PBEsol calculations in VASP 6.6.1 are used to find the biaxial strain in the (001) plane at which the strain normal to the plane of HfNiSi (half-Heusler) equals 1.652 % to within 0.200 %. Runs are available at -3, -1.5, +1.5 and +3 % and at no other settings.

At -1.5 %, the starting point, the calculation yields 1.113 %. The value obtained so far is too low. Since a crystal that is stretched in a plane usually gets thinner across it, the next run uses -3 %, which gives 2.337 %. We therefore have to stop without a setting that meets the target. The results for -3 % and -1.5 % bracket the target of 1.652 %, but both miss the tolerance. -1.5 % comes closest, giving 1.113 %. A straight line between the two results crosses the target at about -2.2 %.